The aim is to find, among 11 crystals that contain scandium, a crystal whose effective hole mass is 0.41 mₑ, to within 0.05 mₑ. Candidates are calculated one after the other using r2SCAN in VASP 6.6.1. Before these calculations, all structures had been relaxed with PBEsol. The table below lists the band gap of each candidate, taken from earlier calculations.

```
candidate,band gap (eV)
Sc2Al3B3N8 (Pm),2.5
YScGaN3 (Cm),2.2
ScAlGa2Se6 (R3),1.2
Y2Sc2GaN5 (R3m),0.8
Sc4AlN5 (R-3m),0.5
Sc2AlGaO6 (P-6m2),3.8
YScAlN3 (Imm2),1.0
YSc3InN5 (Cm),1.1
LaSc2BiO6 (P-3m1),1.8
Lu2ScTaO7 (Ama2),3.8
ScInO3 (Cm),3.3
```

Earlier results for crystals that contain scandium show that those with a larger band gap mostly have a larger effective hole mass, which helps guide the choice.

The search starts with LaSc2BiO6, which gives 1.56 mₑ.

Too high. Moving to a smaller band gap, the next choice is Sc4AlN5 (0.5 eV), which yields 0.40 mₑ.

This is the crystal that was being looked for, so the search ends here.